At which biaxial strain in the (100) plane does GaAl3As4 (Amm2) reach a strain normal to the plane of 1.6 %, within 0.1 %? This is answered with PBEsol calculations in VASP. Only the settings -2.4, -1.2, +1.2 and +2.4 % are available for calculation.

The first run, at +1.2 %, gives -0.7 %. The search has so far given a value that is too low. We used the fact that a crystal that is stretched in a plane usually gets thinner across it to choose the next setting. That setting is -1.2 %. The result is 0.8 %. From a straight line through the last two results, the target lies at about -2.5 %. The next run is at -2.4 % and gives 1.6 %. This result matches the target of 1.6 % within the tolerance. The search ends here, after three runs.

The table below summarizes the runs described above in their original sequence.

\begin{tabular}{lr}
\hline
strain (\%) & normal strain (\%) \\
\hline
1.2 & -0.7 \\
-1.2 & 0.8 \\
-2.4 & 1.6 \\
\hline
\end{tabular}